At what share of Hf replaced by Zr does the density of Hf6CN5 (C2/m) reach 7.5 g/cm³, within 0.2 g/cm³? Calculations with PET-MAD-S 1.6 in UPET 0.3.1 are used to answer this. The available settings are limited to 0, 16.7, 66.7, 83.3 and 100 %.

A first calculation at 0 % gives 13.5 g/cm³.

The value from the first run, at the end of the range, is too high. The search therefore continues on the one remaining side with 16.7 %, which yields 12.4 g/cm³.

The last two runs, joined by a straight line, point to about 91 %. At 83.3 %, the nearest available setting, the result is 8.1 g/cm³.

A straight line through the two latest runs meets the target at roughly 93 %. The next run is therefore at 100 %, the nearest available setting, giving 7.1 g/cm³.

No setting meets the target. The target lies between the results for the neighbouring settings 83.3 % and 100 %, but neither is within the tolerance. The closest is 100 %, with 7.1 g/cm³. Linear interpolation between the two results reaches 7.5 g/cm³ at about 93 %.